The question here is at which share of Hf replaced by Zr the density of Hf3N2 (R-3m) reaches 6.863 g/cm³, within 0.300 g/cm³. We'll answer it with PBE calculations in VASP. The runs are limited to 0, 16.7, 66.7, 83.3 and 100 %, with nothing in between.

First try: 0 %, which gives 13.408 g/cm³.

Too high on the first try, and that was at the end of the range, so there is nothing further in that direction. We go to 66.7 %, which comes out at 8.967 g/cm³.

The linear estimate from the last two runs puts the target at about 98 %. At 100 %, the nearest option, we get 6.852 g/cm³.

That's within the tolerance of the target, so we can stop here.